The goal is a mean nearest-neighbour distance of 2.16 Å, to within 0.01 Å, among 13 crystals that contain oxygen. Candidates are calculated one after another with PBE+D3(BJ) in VASP.

Already available for every candidate is its mean atomic mass:

| candidate | structure | mean atomic mass (u) |
|---|---|---|
| NiO2 | P-3m1 | 30 |
| AlBiO3 | Pmm2 | 57 |
| CdO | P4/nmm | 64 |
| ZrNbGe2O8 | Pmm2 | 38 |
| MgPbO2 | Amm2 | 66 |
| ZnPbO3 | C2/m | 64 |
| CrCo3O8 | R-3m | 30 |
| MgSn5O6 | Cm | 59 |
| ZnCd2SnO4 | Pm | 59 |
| AlBiO3 | cubic perovskite | 57 |
| SiO2 | I4/mcm | 20 |
| LiCuO | I4/mmm | 29 |
| Sb2O5 | Cmcm | 46 |

Earlier results for crystals that contain oxygen show that those with a higher mean atomic mass mostly have a larger mean nearest-neighbour distance. This guides the choice of candidates. We start with AlBiO3 (Pmm2) and obtain 2.00 Å. Below the target. Next is MgPbO2, whose mean atomic mass is higher at 66 u, with a result of 2.15 Å. That is the crystal sought. Search complete after two runs.